At which pressure does the band gap of SrCaTiSnO6 (Pmmm) reach 3.389 eV, within 0.010 eV? We answer this with rSCAN calculations in VASP. All calculations use structures relaxed beforehand with PBEsol. Only the settings 0, 2.5, 5, 7.5 and 10 GPa are available for runs.

Starting at 7.5 GPa, the calculation gives 3.437 eV. To find the direction after a result above the target, we run at 2.5 GPa and obtain 3.335 eV. The last two runs, joined by a straight line, point to roughly 5.1 GPa. At 5 GPa, the nearest available setting, the result is 3.387 eV. The target of 3.389 eV is met within the tolerance, so no further run is needed.